Finding the share of As replaced by P at which PdAs2 (C2/c) has the required formation energy

The aim is to find the share of As replaced by P at which the formation energy of PdAs2 (C2/c) comes to -0.3241 eV/atom, within 0.0100 eV/atom, using LDA calculations in ABINIT. Calculations can be carried out only at the following settings: 0, 25, 50, 75 and 100 %.

The search starts at 50 %, which gives -0.3733 eV/atom. A second run at 0 % is needed, as the value is too low and one point does not show the direction. It gives -0.2838 eV/atom. From a linear estimate through the last two runs, the target lies near 23 %. The run at 25 %, the closest available, gives -0.3236 eV/atom. That result lies within the tolerance, so the search stops here after three runs.